Finding the pressure at which MgCdHF3 (Cmcm) reaches a target band gap

In this protocol the pressure is varied until the band gap of MgCdHF3 (Cmcm), calculated with PBEsol in SIESTA, matches 4.629 eV within 0.030 eV. The setup permits computations at 0, 3, 6, 9 and 12 GPa, and no further settings are included in the series.

The search opens with a run at 12 GPa, which gives 4.731 eV. With the first run placed at the outermost setting and its result above the target, every remaining candidate lies on one side. The next step is 9 GPa, and it gives 4.629 eV. That is close enough to the target, so the search stops at this point, having taken two runs.